Using PBE in GPAW 26.7.0, we go through 12 films with (010) faces that contain arsenic one at a time, looking for an ionisation energy of 4.0 eV within 0.1 eV.

For reference, these are the mean nearest-neighbour distances of the candidates from earlier calculations.

```
candidate        crystal structure    film  mean nearest-neighbour distance (Å)
Ga3InAs4(010)                   Cm  10.4 Å                               2.5013
Ga2InAs3(010)                 Imm2  18.7 Å                               2.5156
In3AsP2(010)                  Imm2  12.8 Å                               2.5760
ZnAs(010)                     Pbca  11.0 Å                               2.4754
Ga5Sb2As3(010)                  Cm   8.4 Å                               2.5215
Al2GaAsP2(010)                Imm2   5.9 Å                               2.3847
Ga5InAs6(010)                   Cm  18.6 Å                               2.5005
Al2GaSbAs2(010)                 Cm   8.4 Å                               2.5047
AlGa2Sb2As(010)               Imm2   4.3 Å                               2.5497
BaGa2As2(010)               P2_1/c  10.1 Å                               2.6195
GaInSbAs(010)                 Pmm2  11.0 Å                               2.6353
AlGa2SbAs2(010)               Imm2  18.8 Å                               2.5206
```

Earlier results for films with (010) faces that contain arsenic show that those with a larger mean nearest-neighbour distance mostly have a lower ionisation energy. We use this to guide the choice. Starting with Ga3InAs4(010), we get 5.0 eV. Above the target, so we choose BaGa2As2(010), whose mean nearest-neighbour distance of 2.6195 Å is larger, and obtain 4.0 eV. This is the crystal we were looking for, found after two runs.